Among 12 crystals that contain hafnium, one with a Young's modulus of 291.0 GPa, within 7.0 GPa, was sought. Candidates were calculated one after another with MACE-MPA-0 in MACE.

The volume per atom of each candidate was known from earlier calculations and is listed below.

| candidate | volume per atom (Å³) |
|---|---|
| HfCo2Ge (P4/mmm) | 14.0 |
| Sr2Hf2SiCl5 (Immm) | 24.4 |
| HfTiVN3 (I4mm) | 10.2 |
| Hf2TiSnO8 (P2) | 13.6 |
| Ba3HfSnO7 (I4mm) | 16.1 |
| HfV2Si3C6 (P31m) | 11.6 |
| Hf4Al2CO (P-3m1) | 16.1 |
| BaSr2Hf3O9 (P-3m1) | 14.4 |
| Zr3HfCr2N6 (P-62m) | 11.0 |
| HfTaZnRe (F-43m) | 16.7 |
| ZrHfCoP (P-1) | 16.3 |
| Hf3WO8 (Pmmm) | 10.8 |

Earlier data on crystals that contain hafnium linked a larger volume per atom with a lower Young's modulus in most cases. This relation, limited to crystals that contain hafnium, directed the search.

The first calculation, for Zr3HfCr2N6, returned 234.2 GPa. Since the value fell short of the target, HfTiVN3 was chosen for its smaller volume per atom of 10.2 Å³. Its result was 316.6 GPa. Since the value exceeded the target, Hf3WO8 was chosen for its larger volume per atom of 10.8 Å³. Its result was 288.4 GPa. Hf3WO8 met the target with 288.4 GPa, after three runs.